At which biaxial strain in the (110) plane would the mean nearest-neighbour distance of LuH2 (fluorite) come to 2.131 Å, within 0.001 Å? This was determined by LDA calculations in VASP. Only the settings -0.75, 0, +0.75 and +1.5 % were available for the runs.

Starting at +1.5 %, the calculated value was 2.140 Å.

Because stretching a crystal usually moves its atoms apart, a result that was too high indicated which side to search next. The workflow ran +0.75 % and obtained 2.136 Å.

From the last two runs, a linear estimate placed the target near -0.19 %. The nearest available setting, 0 %, gave 2.131 Å.

With the result within the tolerance around the target of 2.131 Å, the search was complete after three runs.